Target: a Fermi velocity of 4.732 ×10⁵ m/s (tolerance 0.010 ×10⁵ m/s) for NbAl2 (I4/mmm), to be reached by adjusting the pressure. Method PBEsol, code VASP. Only the settings 0, 3, 6 and 9 GPa are available for runs.

A first calculation at 0 GPa yields 4.444 ×10⁵ m/s. Too low at the extreme setting, so the next run moves inward. At 6 GPa the result is 4.640 ×10⁵ m/s. The last two results, joined by a straight line, reach the target at about 8.8 GPa. At 9 GPa, the nearest available setting, the result is 4.736 ×10⁵ m/s. This is within the tolerance, and the search ends after three runs.